Locating the share of S replaced by Se at which HfS2 (single layer) reaches a target ionisation energy

Using LDA in Quantum ESPRESSO, we look for the share of S replaced by Se at which the ionisation energy of HfS2 (single layer) equals 6.477 eV to within 0.040 eV. The choice is limited to 0, 12.5, 62.5, 75 and 100 %. Runs at other settings are not possible.

Our starting point is 75 %, which gives 5.762 eV. Too low so far. We need a second point to see the trend, and a run at 62.5 % gives 5.808 eV.

Still short of the target, though the direction is right. A run at 0 % gives 6.463 eV. With this result inside the tolerance, the search is complete. It took three runs in total.

For reference, every run is collected in the following table in the order it was carried out.

| share replaced (%) | ionisation energy (eV) |
|---|---|
| 75 | 5.762 |
| 62.5 | 5.808 |
| 0 | 6.463 |